The question is which biaxial strain in the (0001) plane brings the volume per atom of Cd4As2S (P3m1) to 29.34 Å³, within 0.07 Å³. Runs with PBE in the unnamed code are used to find it. Each calculation must use one of the settings -3, -2, -1 and 0 %. Settings outside this list are not available.

The first run, at 0 %, gives 30.30 Å³. It is known that stretching a crystal usually gives it more volume. With the current value too high, this fixes the side on which the next setting lies. The run at −1 % gave 29.83 Å³. A straight line through the last two runs reaches the target at about −2.0 %. The nearest available setting is −2 %, which gives 29.35 Å³. The target was 29.34 Å³, and this result lies within the tolerance. The search therefore ends.